For SiC (P6_3mc), the biaxial strain in the (0001) plane is sought at which the strain normal to the plane equals -0.164 % to within 0.040 %. Each run uses Tersoff in LAMMPS 22 Jul 2025. The available settings are limited to -1.5, -0.75, +0.75 and +1.5 %.

The search begins at -1.5 %, with a result of 0.378 %.

Given that a crystal that is stretched in a plane usually gets thinner across it and that the present value is too high, the next run uses +0.75 %. Its result is -0.172 %. This run is within the tolerance, and the search concludes after two runs.